The aim is a crystal among 13 crystals that contain zinc whose effective electron mass is 0.063 mₑ, within 0.007 mₑ. The effective electron mass is obtained with PBE in GPAW for one candidate after another. The crystal structures were relaxed beforehand with r2SCAN. The table lists the band gap of each candidate from earlier calculations.

| candidate | structure | band gap (eV) |
|---|---|---|
| Zn12Te10SeS | P1 | 1.19 |
| Zn2Ga3InO8 | R-3m | 2.05 |
| Mg3Zn3Se5S | Cm | 1.71 |
| ZnGeO3 | R3c | 1.77 |
| YZn2InSi2N6 | P1 | 1.89 |
| Zn2Cd3HgTe6 | Cm | 0.43 |
| MgZn3O4 | Pm | 1.34 |
| ZnSnO3 | R3c | 1.38 |
| ZnBe5Cd3Hg3S12 | P31m | 0.81 |
| Mg2ZnCd3Te6 | C222 | 1.25 |
| ZnInSiN3 | Cc | 1.60 |
| MgZn2CdO4 | Pm | 0.83 |
| Zn4HgTe5 | I-4 | 0.82 |

For crystals that contain zinc, earlier results link the band gap to the effective electron mass: where the band gap is larger, the effective electron mass is mostly larger. The choice of candidates follows this. The search starts with Mg2ZnCd3Te6, which gives 0.107 mₑ. Too high, so the search moves to a smaller band gap. Zn4HgTe5, with 0.82 eV, gives 0.065 mₑ. This is the crystal sought. The search took two runs.